The target is a longitudinal speed of sound of 3.9 km/s for NaI (rock salt), with a tolerance of 0.2 km/s. The setting varied is the share of I replaced by H. Each run uses PET-OMAD-S in UPET 0.3.1. Calculations are available only at 0, 25, 75 and 100 %.

The starting point is 100 %. There the value is 5.7 km/s.

A value that is too high came from the first run. That run used a setting at the end of the range. The remaining candidates all lie on one side. 75 % comes next. The result is 4.0 km/s.

This meets the target. At 75 % the value is 4.0 km/s. The search took two runs.